The volume per atom of crystals of two elements: a screening for a specified value

Among 8 crystals of two elements, a crystal with a volume per atom of 28.0 Å³, within 0.8 Å³, is sought. Candidates are calculated one after another with PBE, using VASP 6.6.1.

Values of mean atomic mass, already available for each candidate, are as follows.

| candidate | structure | mean atomic mass (u) |
|---|---|---|
| BeS | P4_32_12 | 21 |
| BaSc4 | Pm-3m | 63 |
| TaAl2 | P6/mmm | 78 |
| AlH5 | Amm2 | 5 |
| ZnC3 | P6_3/mmc | 25 |
| BeAl2 | P6/mmm | 21 |
| ZnTl2 | rutile | 158 |
| TiC | R-3m | 30 |

Earlier results show a trend for crystals of two elements: those with a higher mean atomic mass mostly have a larger volume per atom. Candidates are chosen with this in mind. Beginning with AlH5, the calculation yields a volume per atom of 8.6 Å³. This is below the target, so a crystal with a higher mean atomic mass is taken next. The choice is TaAl2, whose mean atomic mass is 78 u, and it gives 16.2 Å³. Because the result lies below the target, the choice falls on a crystal with a higher mean atomic mass, namely ZnTl2 (158 u). The calculated value is 30.2 Å³. After three runs, the search ends without a crystal at the target of 28.0 Å³. The results obtained and the search rule place the expected mean atomic mass between 78 u and 158 u, but no candidate that remains untested lies in that range. The nearest value was recorded for ZnTl2, at 30.2 Å³.